### Adjustment of pressure to meet a volume per atom specification for Ru (hcp)

Target: a volume per atom of 13.195 Å³ for Ru (hcp), within 0.009 Å³. The setting varied is pressure, and the volume per atom is calculated with PET-OMAD-S using UPET. Runs are available only at 0, 1.5, 3 and 4.5 GPa.

Starting at 0 GPa yields 13.310 Å³. At this stage the value is too high. Given that pressure lowers the volume per atom, 1.5 GPa is the setting to try. It returns 13.249 Å³. A straight line through the last two runs reaches the target at about 2.8 GPa. The nearest available setting is 3 GPa, which gives 13.190 Å³. This lies within tolerance of the target of 13.195 Å³, and the search ends after three runs.